The question here is which of 11 crystals of space group F-43m has a band gap of 1.521 eV, to within 0.200 eV. I calculated the band gap of the candidates one after another with PBEsol, using Quantum ESPRESSO. For the geometries, I used structures relaxed beforehand with a different method, PBE. The following table lists the mean atomic mass, already known for every candidate.

| candidate | mean atomic mass (u) |
|---|---|
| CaGa5 | 64.78 |
| HgSO4 | 49.44 |
| AlAgRuW | 104.94 |
| HfSiO4 | 45.10 |
| ZrSiO4 | 30.55 |
| TiSiO4 | 23.32 |
| BaSrHfNbO6 | 59.23 |
| TaNbCo4 | 84.93 |
| HfTiO4 | 48.39 |
| VFeCoGe | 59.59 |
| HfSnO4 | 60.20 |

Among crystals of space group F-43m, a higher mean atomic mass has in earlier calculations mostly gone together with a smaller band gap, and I relied on this to choose the next candidate. The search opened with ZrSiO4, which yielded 5.006 eV. The result lies above the target, which calls for a higher mean atomic mass. I took CaGa5, at 64.78 u, and its calculation gave 0.000 eV. A straight line through the last two results puts the target at a mean atomic mass of about 54.38 u. Of the remaining candidates, BaSrHfNbO6 comes closest, at 59.23 u, and it gave 0.000 eV. This is too low, so I turned to a crystal with a lower mean atomic mass: HfSiO4, whose mean atomic mass is 45.10 u. It gave 4.852 eV. The value exceeds the target. I therefore chose a candidate with a higher mean atomic mass, namely HgSO4 (49.44 u), and obtained 1.402 eV. This crystal is therefore the one I was looking for.